Pressure needed for a chosen mean nearest-neighbour distance in Te3O4 (Pmmm)

At which pressure does the mean nearest-neighbour distance of Te3O4 (Pmmm) reach 2.0551 Å, within 0.0020 Å? We answer this with PBE+D3(BJ) calculations in the unnamed plane-wave code. The search is limited to 0, 2, 4, 6 and 8 GPa. Runs at other settings are not possible.

Starting at 4 GPa yields 2.0692 Å. Because pressure usually brings the atoms closer together, a result that is too high calls for a move toward 6 GPa. That run gives 2.0619 Å. The linear estimate is about 7.9 GPa. We use 8 GPa, the nearest setting, and obtain 2.0553 Å. That matches 2.0551 Å within the tolerance, and the search is done.